The question here is which of 12 films with (010) faces reaches an electron affinity of 3.488 eV, give or take 0.100 eV. We calculated the electron affinity one candidate at a time, using HSE06@PBE in GPAW 26.7.0. All crystal structures come from an earlier relaxation with r2SCAN. From earlier calculations we already know the band gap for every candidate. These values are shown here:

<table>
<tr><th>candidate</th><th>crystal structure</th><th>film</th><th>band gap (eV)</th></tr>
<tr><td>Sr3As4(010)</td><td>Fdd2</td><td>8.9 Å</td><td>1.2</td></tr>
<tr><td>AlGa2Sb2As(010)</td><td>Imm2</td><td>8.6 Å</td><td>1.3</td></tr>
<tr><td>GaIn3P4(010)</td><td>Cm</td><td>8.1 Å</td><td>2.2</td></tr>
<tr><td>AlIn2As3(010)</td><td>Imm2</td><td>18.9 Å</td><td>1.3</td></tr>
<tr><td>CaH2(010)</td><td>Pnma</td><td>8.8 Å</td><td>4.2</td></tr>
<tr><td>Si3Sn(010)</td><td>Fmm2</td><td>19.3 Å, H-capped</td><td>0.9</td></tr>
<tr><td>KSb2(010)</td><td>C2/m</td><td>8.4 Å</td><td>0.7</td></tr>
<tr><td>AlIn2Sb2As(010)</td><td>Imm2</td><td>19.8 Å</td><td>0.8</td></tr>
<tr><td>YGaIn2N4(010)</td><td>Cm</td><td>5.4 Å</td><td>1.5</td></tr>
<tr><td>AlGa3As3P(010)</td><td>Cm</td><td>6.0 Å</td><td>0.9</td></tr>
<tr><td>NaHO(010)</td><td>P2_1/m</td><td>10.1 Å</td><td>4.3</td></tr>
<tr><td>CsGeBr2Cl(010)</td><td>Cm</td><td>4.0 Å</td><td>4.3</td></tr>
</table>

Previous results for films with (010) faces suggest that the band gap and the electron affinity tend to move in opposite directions: a larger band gap mostly means a smaller electron affinity. We let this guide our choice.

1. The first candidate is CsGeBr2Cl(010), and its electron affinity comes out as 2.071 eV.
2. That falls short of the target. Moving to a smaller band gap, we tried GaIn3P4(010) at 2.2 eV, which gives 3.544 eV.

That is close enough, so this is the one.